The question here is which of 10 crystals of space group Cmc2_1 has a band gap of 5.0 eV, within 0.2 eV. The band gap is calculated with PBE in SIESTA 5.4.2, one candidate at a time. From earlier calculations, the mean nearest-neighbour distance of each candidate is already known. Here they are:

| candidate | mean nearest-neighbour distance (Å) |
|---|---|
| TaBiO4 | 2.033 |
| PdPt2Te3 | 2.821 |
| LaTaN2F2 | 2.100 |
| Li2SiO3 | 1.747 |
| MgSn2O3 | 2.113 |
| NaCuO2 | 1.986 |
| Zn2CdS3 | 2.410 |
| Pt4Si3Ge | 2.465 |
| Ge2N2O | 1.829 |
| Sc2SiO5 | 1.869 |

What helps here is that, for crystals of space group Cmc2_1, earlier results show a larger mean nearest-neighbour distance mostly going with a smaller band gap. I picked candidates on that basis.

The first candidate was NaCuO2, with a band gap of 0.8 eV.

Since the result is below the target, I moved to a smaller mean nearest-neighbour distance and took Li2SiO3 (1.747 Å), which gave 5.0 eV.

Since that is close enough to 5.0 eV, this crystal is the one the search was meant to find, and the search ends after two runs.